Among 9 indium-doped crystals, we want one with a change in volume per atom of 2.6 %, accepting a deviation of up to 0.1 %. The candidates are run one by one with r2SCAN in VASP.

Previous calculations supply the distance to the site's neighbours of each candidate. They are summarised in the following table.

```
candidate,crystal structure,defect,mean distance to neighbours (Å)
Cu2HgSiS4,Pmn2_1,"In-doped, cell of 32 atoms",2.6481
Si5C3,P-43m,"In-doped, cell of 32 atoms",2.3730
Al6GaSbP6,R3m,"In-doped, cell of 42 atoms",2.6379
Ta6SiGe,Pm-3,"In-doped, cell of 32 atoms",2.9793
SiGeSn2O8,Cmmm,"In-doped, cell of 48 atoms",2.1264
Si5SnN8,Pm,"In-doped, cell of 28 atoms",2.0640
Ti3NbO8,Cmmm,"In-doped, cell of 24 atoms",2.1361
TaSiC2,P3m1,"In-doped, cell of 36 atoms",2.2204
Si3Sn2C,P3m1,"In-doped, cell of 24 atoms",2.6517
```

For indium-doped crystals, previous results suggest that the distance to the site's neighbours and the change in volume per atom tend to move in opposite directions: a larger distance to the site's neighbours mostly means a smaller change in volume per atom. The search makes use of this.

The first candidate is In-doped Cu2HgSiS4, and its change in volume per atom comes out as 0.9 %. The target lies higher, so we went to a crystal with a smaller distance to the site's neighbours: In-doped TaSiC2, at 2.2204 Å, which gives 0.7 %. Here the rule of thumb fails. In-doped TaSiC2 moves away from the target, so more than the distance to the site's neighbours matters. Since the value is too low, we picked In-doped Si5SnN8, which has a smaller distance to the site's neighbours of 2.0640 Å. The result is 5.0 %. Drawing a straight line through the last two results, we expect the target at a distance to the site's neighbours of roughly 2.1513 Å. In-doped Ti3NbO8, with 2.1361 Å, is the nearest remaining candidate and gives 2.6 %. That matches the target of 2.6 % within the tolerance, and the search ends after four runs.